### Computational search for a given mean nearest-neighbour distance in crystals that contain indium

LDA calculations in SIESTA are used to identify, among 11 crystals that contain indium, a crystal whose mean nearest-neighbour distance equals 2.55 Å within 0.03 Å. One candidate is calculated at a time. The following table gives the mean atomic mass of each candidate, which is known in advance.

```
candidate           mean atomic mass (u)
MgIn2Se4 (spinel)                   81.4
ScZn3InO6 (R3m)                     41.1
InN (wurtzite)                      64.4
Al4In4Se5S3 (Pm)                    66.1
InAlN2 (Pmc2_1)                     42.5
NbInO4 (P2/c)                       45.3
InP (zinc blende)                   72.9
InC (P6_3/mmc)                      63.4
In5Cu3Sn3Sb (Amm2)                 103.6
Y3Ga2In3N8 (Cm)                     53.9
YInO3 (R32)                         50.3
```

Earlier results for crystals that contain indium show that a higher mean atomic mass mostly goes with a larger mean nearest-neighbour distance, and this trend is used to guide the choice of candidates.

The search begins with InAlN2, for which a mean nearest-neighbour distance of 1.94 Å is calculated. The result lies below the target, and the next candidate is therefore MgIn2Se4, whose mean atomic mass is higher at 81.4 u. A value of 2.63 Å is obtained. A straight line through the last two results places the target at a mean atomic mass of about 76.9 u. Of the remaining candidates, InP (72.9 u) lies closest and gives 2.54 Å. This result is within the tolerance, so this crystal was identified as the one sought.